# A crystal with a set density, chosen from crystals that contain silicon

Among 9 crystals that contain silicon, the aim is to find a crystal with a density of 10.53 g/cm³, within 0.30 g/cm³. The calculations use PBE in VASP and treat one candidate at a time.

The following table lists the candidates and their mean atomic masses, which are already known.

| candidate | mean atomic mass (u) |
|---|---|
| TiNb3Si2C6 (P3m1) | 38 |
| Si2Sn (Cm) | 58 |
| Ti2NiPtSi2 (Pmc2_1) | 68 |
| ZrSi2GeO8 (P3) | 29 |
| Co3NiSi8 (Pmmm) | 38 |
| Y12SiO20 (I23) | 43 |
| IrRuSiGe (P4mm) | 99 |
| Pd3PtSiGe3 (Imm2) | 95 |
| SiTeS (I2_12_12_1) | 63 |

Since earlier results for crystals that contain silicon show a higher mean atomic mass mostly going with a higher density, the mean atomic mass is used to guide the choice.

For the first candidate, Si2Sn, the calculated density is 3.88 g/cm³. With the value too low, a candidate with a higher mean atomic mass follows. Pd3PtSiGe3, whose mean atomic mass is 95 u, gives 9.98 g/cm³. A straight line through the last two results puts the target at a mean atomic mass of about 98 u. Of the candidates left, IrRuSiGe comes nearest (99 u), and it gives 11.81 g/cm³. For reference, the mean atomic mass sought lies in the interval from 95 u to 99 u, as follows from the results so far and the rule used to choose candidates. The untried candidates all lie outside this interval. The search therefore closes without a match, and the closest computed value is 9.98 g/cm³, for Pd3PtSiGe3.